This search targets a transverse speed of sound of 3.314 km/s (within 0.050 km/s) among 8 crystals that contain phosphorus. I calculate candidates one by one with PBE+D3(BJ) in GPAW 26.7.0. Each candidate's mean atomic mass is known in advance, as listed in the following table.

```
candidate    structure  mean atomic mass (u)
Al3AsP2           P3m1                    36
LiBeP           P4/nmm                    16
GaP        zinc blende                    50
In3AsP2          I-4m2                    80
InP        zinc blende                    73
Al3AsP2          I-4m2                    36
Al2AsP             R3m                    40
Ga4As3P          P-43m                    67
```

Earlier results for crystals that contain phosphorus show that those with a higher mean atomic mass mostly have a lower transverse speed of sound. I use this trend to guide the choice of the next candidate.

1. I start with Al2AsP, whose transverse speed of sound comes out as 3.756 km/s.
2. The result exceeds the target. I therefore choose GaP, whose mean atomic mass is higher at 50 u, and obtain 3.525 km/s.
3. The value lies above the target, so I select Ga4As3P, with a higher mean atomic mass of 67 u. I find 2.969 km/s.

I conclude the search after three runs without finding the wanted crystal. The search rule, together with the computed values, places the required mean atomic mass between 50 u and 67 u, and none of the candidates not yet tried lies there. Of all results, the value for GaP, 3.525 km/s, came closest.